# Which of the sheets that contain bismuth reaches the target ionisation energy

Among 10 sheets that contain bismuth, we look for an ionisation energy of 5.639 eV, within 0.050 eV, and run PBEsol+D3 in GPAW on one candidate at a time. Before these calculations, we relax the crystal structures with PBE+D3(BJ).

Previous calculations supply the band gap for each candidate, listed here.

| candidate | form | band gap (eV) |
|---|---|---|
| BiSbTeSe2 | parallel, Se over Sb | 0.62 |
| InBiSe3 | 2 layers | 0.50 |
| Bi2Sb4Te9 | 2 layers | 0.47 |
| Bi2Se3 | single layer | 0.84 |
| BiI3 | single layer | 2.50 |
| BiSbI6 | single layer | 2.29 |
| Bi3SbTe6 | 2 layers | 0.52 |
| BiSbS3 | single layer | 1.14 |
| BiSbTe2Se | turned 180°, Te over Sb | 0.50 |
| Bi2TeSe2 | 3 layers | 0.56 |

Among sheets that contain bismuth, a larger band gap mostly goes with a higher ionisation energy, according to earlier results. The search uses this to pick the next candidate. The first candidate is Bi2Sb4Te9, and its ionisation energy comes out as 4.657 eV. The value falls short, so we move to BiSbS3, with a larger band gap of 1.14 eV. It returns 6.071 eV. A linear estimate from the last two results suggests a band gap of about 0.94 eV. Among those left, Bi2Se3 is closest with 0.84 eV. Its result is 5.946 eV. Since the value lies above the target, we choose a smaller band gap and calculate InBiSe3 (0.50 eV), which gives 5.639 eV. This crystal is the one the search looks for, so it ends here.